Crystals that contain chlorine: finding a match for a target band gap

Out of 14 crystals that contain chlorine, which one has a band gap of 1.490 eV, within 0.200 eV? We calculate band gap one candidate at a time with r2SCAN+D3(BJ) in GPAW. For each candidate, the formation energy is already known from earlier calculations, as shown in the table.

```
candidate   structure  formation energy (eV/atom)
K2CdCl2F2      P4/mmm                     -2.3535
CsPbICl2       P4/mmm                     -1.6495
TiCl4            C2/c                     -1.8698
Se3Cl2         P2_1/c                     -0.2573
AgBiSCl2         Cmcm                     -0.8093
ZnCdBr2Cl2         Cm                     -1.2806
BeCl2       CdI2 type                     -1.4029
Sc2Bi2AsCl       P3m1                     -0.7280
NbAlAs2Cl2       P2/m                     -0.5961
Be2Br3Cl           Cm                     -1.4019
ScTaP2Cl2       P-6m2                     -0.5421
TaI2Cl2          Immm                     -1.2513
ZrPtAs2Cl2       P2/m                     -0.6233
TiBr3Cl            C2                     -1.6406
```

For crystals that contain chlorine, a higher formation energy has mostly gone with a smaller band gap in earlier results, so that's a useful guide here.

First up is Sc2Bi2AsCl: 0.000 eV. This is too low. A crystal with a lower formation energy is next. This is TaI2Cl2, with a formation energy of -1.2513 eV/atom. It gives 1.357 eV. So this is the crystal we were looking for.